## Search over biaxial strain in the (0001) plane for a prescribed strain normal to the plane of Ge3Sn (P-3m1)

This section describes a search for the biaxial strain in the (0001) plane at which the calculated strain normal to the plane of Ge3Sn (P-3m1) equals 1.07 % within 0.10 %. All runs used GFN1-xTB as implemented in tblite 0.8.0. Runs are available at -1.6, -0.8, +0.8 and +1.6 % and at no other settings.

We began at +1.6 %, which yields -1.20 %. Given that a crystal that is stretched in a plane usually gets thinner across it, and that the value found so far is too low, the search continues at -0.8 %. The result there is 0.53 %. A linear estimate based on the last two points places the target near -1.55 %. We therefore ran at -1.6 %, the closest setting available, and obtained 1.09 %. This lies within the tolerance, and the search ends here.